Selecting, from crystals that contain nitrogen, a crystal of given minimum direct gap

The aim is to identify which of 8 crystals that contain nitrogen has a minimum direct gap of 0.30 eV, to within 0.04 eV. The minimum direct gap is calculated with SCAN in VASP, one candidate at a time. Structural relaxation had been carried out beforehand with PBE, and the resulting structures were used without further change.

The table below gives the mean atomic mass of the candidates, known before the search begins.

| candidate | structure | mean atomic mass (u) |
|---|---|---|
| AgNO3 | R-3c | 33.97 |
| Ga2In3BN6 | P3m1 | 48.23 |
| AlIn3N4 | R3m | 53.43 |
| ScAlIn2N4 | Cm | 44.70 |
| Sc2AlIn2N5 | I4mm | 41.66 |
| YAl2InN4 | Pmm2 | 39.21 |
| Sc2Al3GaN6 | P4mm | 27.05 |
| Sc3GaN4 | P6_3mc | 32.58 |

For crystals that contain nitrogen, previous results suggest that the mean atomic mass and the minimum direct gap tend to move in opposite directions: those with a higher mean atomic mass mostly have a smaller minimum direct gap. This serves as a guide in the present search. Starting with Ga2In3BN6, the calculated minimum direct gap is 0.36 eV. To lower the result, a candidate with a higher mean atomic mass is selected, namely AlIn3N4 (53.43 u). It yields 0.29 eV. The result matches the target of 0.30 eV within the tolerance, so this crystal is identified as the one sought.